## Films with (10-11) faces screened for a target band gap

This memo describes a search among 13 films with (10-11) faces for a crystal whose band gap is 1.408 eV, within 0.100 eV. Each candidate is calculated in turn with r2SCAN in VASP.

Earlier calculations give the mean nearest-neighbour distance of each candidate, as listed below.

| candidate | crystal structure | film | mean nearest-neighbour distance (Å) |
|---|---|---|---|
| Sc(10-11) | hcp | 5.0 Å | 3.056 |
| La2O3(10-11) | P-3m1 | 11.8 Å | 2.290 |
| Y2C(10-11) | R-3m | 9.1 Å | 2.401 |
| CdTiO3(10-11) | R-3 | 13.0 Å | 1.929 |
| AlAg4(10-11) | R-3m | 10.0 Å | 2.751 |
| Ba2N(10-11) | R-3m | 10.1 Å | 2.647 |
| B(10-11) | R-3m | 4.0 Å | 1.680 |
| BeF2(10-11) | P6_222 | 10.0 Å | 1.501 |
| BaSi2(10-11) | P6/mmm | 14.5 Å | 2.703 |
| CaZn2Sb2(10-11) | P-3m1 | 6.8 Å | 2.726 |
| MgAl2C2(10-11) | P-3m1 | 10.5 Å | 2.072 |
| Ag(10-11) | R-3m | 4.9 Å | 2.824 |
| Rb2CO3(10-11) | P6_3/mcm | 6.1 Å | 1.774 |

Earlier results for films with (10-11) faces show that those with a larger mean nearest-neighbour distance mostly have a smaller band gap. This guides the choice of candidates. Starting with Rb2CO3(10-11), the calculated band gap is 2.991 eV. This is too high, so the next candidate has a larger mean nearest-neighbour distance: La2O3(10-11), whose mean nearest-neighbour distance is 2.290 Å. It gives 1.366 eV. The search ends with La2O3(10-11), whose value of 1.366 eV meets the target after two runs.